# Dependence of the density of TaMo2 (Fmmm) on biaxial strain in the (001) plane

For TaMo2 (Fmmm), the biaxial strain in the (001) plane yielding a density of 12.39 g/cm³ to within 0.02 g/cm³ is sought. PBE calculations with VASP 6.6.1 are used for this purpose. Calculations were restricted to -0.75, 0, +0.75 and +1.5 %.

The search is started at −0.75 %, where 12.59 g/cm³ is obtained. The current value was too high. Given that stretching a crystal usually lowers its density, a run at 0 % was carried out, and 12.49 g/cm³ was found. A straight line through the last two runs reaches the target at about +0.75 %. The nearest available setting, +0.75 %, gives 12.39 g/cm³. The result falls within the tolerance, and the search was terminated at this point.